## Tuning the lattice parameter a of BN (Fmm2) through the share of N replaced by P

The aim is to find the share of N replaced by P at which BN (Fmm2) has a lattice parameter a of 3.237 Å, to within 0.040 Å. The runs use rev-vdW-DF2 in VASP. Keep in mind that runs are restricted to 0, 25, 50, 75 and 100 %.

The first run, at 50 %, gives 2.837 Å. The value is below the target. To see which way the setting acts, we try 100 % and get 3.214 Å. That matches 3.237 Å within the tolerance, so no more runs are needed.